## Finding the strain along [001] under uniaxial stress that gives B2AsN (P-4m2) a chosen uniaxial stress

We want the uniaxial stress of B2AsN (P-4m2) to come to 3.469 GPa, within 0.600 GPa, and ask which strain along [001] under uniaxial stress achieves this. The answer comes from PBEsol calculations in GPAW. The choice is restricted to -1.6, -0.8, +0.8 and +1.6 %, since these are the only settings at which a run can be made.

The search opens with a run at -1.6 %, which gives -6.392 GPa. So far the value is too low. Physics gives a clear hint here: more stretching needs more tensile stress. Following that hint, we move to -0.8 % and obtain -3.207 GPa. A straight line through the last two runs reaches the target at about +0.88 %. The nearest setting available is +0.8 %, which gives 3.219 GPa. The search is finished, since this value is close enough to 3.469 GPa. It took three runs.

For reference, every run from the steps above is collected in the following table, in the order in which it was made.

| strain (%) | uniaxial stress (GPa) |
|---|---|
| -1.6 | -6.392 |
| -0.8 | -3.207 |
| 0.8 | 3.219 |